Tuning the uniaxial stress of CrAgS2 (R3m) by strain along [0001] under uniaxial stress

For CrAgS2 (R3m), the strain along [0001] under uniaxial stress that gives a uniaxial stress of 2.349 GPa, within 0.200 GPa, is sought with PBE calculations in CP2K. Runs can be made at -2, -1, +1 and +2 % and at no other settings.

The first run, at −2 %, gives −2.426 GPa.

The current value is too low. As more stretching needs more tensile stress, the search steps to +1 % and obtains 1.173 GPa.

A straight line through the last two runs reaches the target at about +2.0 %. The nearest available setting, +2 %, gives 2.308 GPa.

That is close enough to 2.349 GPa, within tolerance, so no further run is made.

The table below lists each run in the order it was made.

```
strain (%)  uniaxial stress (GPa)
−2                         −2.426
1                           1.173
2                           2.308
```